### Matching a target net spin moment per atom within a set of crystals that contain iron

Search among 10 crystals that contain iron for a net spin moment per atom of 1.912 μB, within 0.050 μB. Method: r2SCAN in VASP 6.6.1, one candidate per run. All crystal structures come from a prior relaxation with PBEsol. Previously calculated densities of states near the Fermi level of the candidates are as follows.

```
candidate         structure  DOS within 0.2 eV of the Fermi level (states/eV per atom)
MnFeNi5Pt              Pmm2                                                      0.458
MnFeNiPt               P3m1                                                      0.479
MnFeCoNi5              Pmm2                                                      0.442
MnFeMo4B4              P4/m                                                      0.381
FeCoPd                P-3m1                                                      0.666
Fe3CoNi2               P3m1                                                      0.707
Fe3Ni2                 C2/m                                                      0.817
Nb2FePt3               R-3m                                                      0.728
Fe2Ni3Pt3              Pmmm                                                      0.581
FePbO3     cubic perovskite                                                      0.184
```

The choice relies on earlier results for crystals that contain iron: where the density of states near the Fermi level is higher, the net spin moment per atom is mostly larger.

The first candidate is MnFeCoNi5, with a net spin moment per atom of 1.418 μB.

The value is too low. Fe2Ni3Pt3, with a higher density of states near the Fermi level of 0.581 states/eV per atom, comes next and gives 1.275 μB.

The value for Fe2Ni3Pt3 departs from the target, against expectation from density of states near the Fermi level. Other factors matter. The search continues. We fell short. So we pick Fe3Ni2, which has a higher density of states near the Fermi level of 0.817 states/eV per atom. The result is 1.920 μB.

This is the crystal that was sought. The search ends.